The aim is to find the share of Zr replaced by Hf at which ZrN (rock salt) has a mean nearest-neighbour distance of 2.246 Å, to within 0.002 Å. The runs use PBEsol in VASP 6.6.1. Only a fixed set of settings can be run here: 0, 25, 50, 75 and 100 %.

A first run at 0 % comes out at 2.277 Å. We started at the end of the range, and the result came out too high. That leaves settings on one side only. Next is 25 %, which gives 2.269 Å. Going by a straight line through the last two results, the target should be near 97 %. At 100 %, the nearest setting, we get 2.245 Å. That is within the tolerance, so the search stops here.